Of 8 crystals of space group Pna2_1, one is sought whose effective electron mass is 0.28 mₑ, within 0.01 mₑ. Runs use r2SCAN in GPAW, one candidate after another.

From earlier calculations, the candidates have the following values of band gap.

```
candidate	band gap (eV)
ZnSnN2	0.55
LiAlSe2	3.79
Al2O3	6.08
LiInSe2	2.16
LiGaSe2	2.71
ZnSiN2	3.96
ScInO3	3.29
ZnGeN2	2.33
```

Earlier results for crystals of space group Pna2_1 show that those with a larger band gap mostly have a larger effective electron mass. This guides the choice here, though the rule is drawn from crystals of space group Pna2_1 only.

Starting with ZnSnN2, the result is 0.07 mₑ. Since the value is too low, LiAlSe2 is chosen for its larger band gap of 3.79 eV. Its result is 0.28 mₑ. The crystal matches the target of 0.28 mₑ, so no further crystals need checking.